This section determines the strain along [010] under uniaxial stress at which the uniaxial stress of HfTiPb2O6 (Pmm2) reaches -1.5 GPa, within 0.3 GPa, using SevenNet-l3i5 calculations in SevenNet. Calculations are available only at the settings -2, -1, +1 and +2 %.

The opening run is made at +1 % and gives 1.7 GPa.

It is known that more stretching needs more tensile stress. As the result so far is too high, the search moves to -1 %, where the value is -1.6 GPa.

This is within the tolerance, and the search ends after two runs.